Using tblite with GFN1-xTB, we search for the biaxial strain in the (0001) plane that brings the mean nearest-neighbour distance of Si4GeSn3 (P3m1) to 2.5175 Å within 0.0010 Å. The accessible settings are restricted to -1.6, -0.8, 0, +0.8 and +1.6 %.

At 0 %, the result is 2.5241 Å.

With the value too high, the next step follows from physics: stretching a crystal usually moves its atoms apart. Hence -1.6 %, giving 2.5102 Å.

The last two results, joined by a straight line, meet the target near -0.76 %. At -0.8 %, the closest available setting, the value is 2.5170 Å.

This is within tolerance, and the search ends.